Which of 10 crystals that contain tungsten has a minimum direct gap of 1.28 eV within 0.02 eV? To answer this, the minimum direct gap was calculated candidate by candidate using PBE+D3(BJ) in VASP 6.6.1. Earlier calculations give the following values of the mean nearest-neighbour distance for the candidates.

| candidate | structure | mean nearest-neighbour distance (Å) |
|---|---|---|
| W4SeS7 | Pm | 2.417 |
| Cu2WSe2S2 | Fmm2 | 2.296 |
| W3MoTe2S6 | Pm | 2.453 |
| W3MoTe3Se4S | Pm | 2.550 |
| W2Te3Se | P3m1 | 2.665 |
| WMo3S8 | Pm | 2.406 |
| W2Mo2Se5S3 | Cm | 2.456 |
| CrWO6 | Pm | 1.689 |
| W2SeS3 | Pmc2_1 | 2.427 |
| W3MoSe8 | P-6m2 | 2.534 |

Earlier results for crystals that contain tungsten show that those with a larger mean nearest-neighbour distance mostly have a smaller minimum direct gap. This trend guided the choice of candidates.

The calculation for W2Mo2Se5S3, taken first, yields 1.22 eV. Too low. Moving to a smaller mean nearest-neighbour distance, the next candidate is W4SeS7 (2.417 Å), which yields 1.36 eV. To lower the result, a candidate with a larger mean nearest-neighbour distance was selected: W3MoTe2S6, with 2.453 Å. It gives 1.26 eV. For W3MoTe2S6, the calculated value of 1.26 eV meets the target, and the search ends after three runs.